We want the pressure at which the minimum direct gap of NaBr (rock salt) comes to 4.3 eV, give or take 0.1 eV, and we are finding it with PBE in Quantum ESPRESSO. We can carry out the calculations at 0, 2, 4, 6 and 8 GPa, and at no other settings.

At 8 GPa, the starting point, the result is 4.9 eV. A value that is too high from the very end of the range narrows things down to one side. Our next run therefore used 4 GPa, and it returned 4.5 eV. Drawing a straight line through the last two results puts the target near 2.0 GPa. We ran the closest available setting, 2 GPa, and got 4.3 eV. With that inside the tolerance, we can stop. The search used three runs altogether.

For reference, the full set of runs follows in the order they were carried out.

```
pressure (GPa)  minimum direct gap (eV)
8                                   4.9
4                                   4.5
2                                   4.3
```